Problem: which of 13 crystals that contain magnesium has a density of states at the Fermi level of 0.93 states/eV per atom, within 0.03 states/eV per atom? We calculate the density of states at the Fermi level one candidate at a time, with PBEsol in the unnamed plane-wave code. Earlier calculations give the mean nearest-neighbour distance of each candidate. The table below lists these values.

\begin{tabular}{lrr}
\hline
candidate & structure & mean nearest-neighbour distance (Å) \\
\hline
Mg2CoNi4RhC2 & I4/mmm & 2.0465 \\
MgFeO2 & R-3m & 2.0944 \\
MgTi2Se2S2 & C2/m & 2.4928 \\
MgCoO2 & R-3m & 2.0828 \\
Mg2Ni4RhRuC2 & I4/mmm & 2.0735 \\
Mg2AgAu & P4/mmm & 2.8295 \\
MgCoNi2C & P4/mmm & 2.0233 \\
MgCrO2 & R-3m & 2.0766 \\
MgCu3O4 & P3m1 & 1.9292 \\
Mg2HfNbO6 & P4/mmm & 2.1390 \\
LaMg7 & P4/mmm & 3.1391 \\
MgCuO2 & R-3m & 2.0986 \\
Mg2MnNi4RhC2 & I4/mmm & 2.0573 \\
\hline
\end{tabular}

Among crystals that contain magnesium, a larger mean nearest-neighbour distance mostly goes with a lower density of states at the Fermi level. This is known from earlier results. It helps us choose the next candidate.

1. The search begins with Mg2CoNi4RhC2, which gives 0.77 states/eV per atom.
2. The last result lies below the target. We pick MgCu3O4, since its mean nearest-neighbour distance of 1.9292 Å is smaller. Its result is 0.96 states/eV per atom.

The value matches the target within the tolerance. This crystal is the one sought, found after two runs.